We search among 13 crystals of space group P4/mmm for one with an elastic constant C12 of 163.6 GPa within 4.0 GPa, computing one candidate after the other with MEAM in LAMMPS.

From earlier calculations we already know the mean nearest-neighbour distance of every candidate. The table collects these values.

| candidate | mean nearest-neighbour distance (Å) |
|---|---|
| Fe3CoNi2 | 2.474 |
| MnFe2CoNi8 | 2.506 |
| MnFe2Ni9 | 2.508 |
| Mn2FeNi | 2.479 |
| Mn3Co2Ni | 2.457 |
| MnFe3Ni12 | 2.509 |
| MnFe2Co9 | 2.507 |
| Fe2Co3Ni5 | 2.453 |
| FeCo6Ni7 | 2.447 |
| Mn4Co3Ni | 2.456 |
| Mn6FeNi7 | 2.481 |
| Mn2FeCo9 | 2.501 |
| Mn2FeNi9 | 2.511 |

For crystals of space group P4/mmm, earlier results link a larger mean nearest-neighbour distance mostly to a lower elastic constant C12. We pick candidates with this in mind.

The first candidate is Fe2Co3Ni5, and its elastic constant C12 comes out as 237.9 GPa.

Since the value is too high, we choose Mn6FeNi7, with a larger mean nearest-neighbour distance of 2.481 Å, and obtain 242.2 GPa.

Mn6FeNi7 goes against the rule of thumb and moves away from the target. The mean nearest-neighbour distance alone does not decide, and we go on. We need a larger mean nearest-neighbour distance and take Mn2FeNi9, with 2.511 Å. It returns 143.8 GPa.

A straight line through the last two results places the target at a mean nearest-neighbour distance of about 2.505 Å. Among the remaining candidates, MnFe2CoNi8 comes nearest, with 2.506 Å, and gives 137.8 GPa.

This result for MnFe2CoNi8 departs from the target despite its mean nearest-neighbour distance, so the rule of thumb has limits. The search goes on. We need a smaller mean nearest-neighbour distance and take Mn2FeCo9, with 2.501 Å. It returns 165.2 GPa.

With this the target 163.6 GPa is reached, and this crystal is our answer. The search uses five runs.